Finding the pressure that gives Si3Ge (C2/m) a set mean nearest-neighbour distance

We calculate the mean nearest-neighbour distance of Si3Ge (C2/m) with r2SCAN in VASP 6.6.1 at several values of the pressure until it equals 2.338 Å within 0.002 Å. Runs can be made at 0, 1, 2, 3 and 4 GPa only.

The run at 0 GPa comes out at 2.361 Å. Because pressure usually brings the atoms closer together, a value that is too high calls for 1 GPa. Result: 2.353 Å. A linear estimate puts the target at about 2.9 GPa, so 3 GPa is next and gives 2.338 Å. The result is close enough to 2.338 Å, so the search is complete after three runs.